Calculations with PET-OMAD-S in UPET are used to find the biaxial strain in the (11-20) plane at which ZnCdTeSe (P3m1) has a mean nearest-neighbour distance of 2.546 Å, to within 0.001 Å. No settings other than 0, +0.75, +1.5 and +2.25 % were considered in the runs.

The search is started at 0 %, which gives 2.539 Å. So far the value is too low. +1.5 % is tried next, since stretching a crystal usually moves its atoms apart. It gives 2.554 Å. A linear estimate from the last two runs places the target at about +0.70 %, so the nearest available setting, +0.75 %, is used. It gives 2.546 Å. The target is thus met within the tolerance after three runs.

The runs are summarised in the following table, in the order in which they were carried out.

<table>
<tr><th>strain (%)</th><th>mean nearest-neighbour distance (Å)</th></tr>
<tr><td>0</td><td>2.539</td></tr>
<tr><td>1.5</td><td>2.554</td></tr>
<tr><td>0.75</td><td>2.546</td></tr>
</table>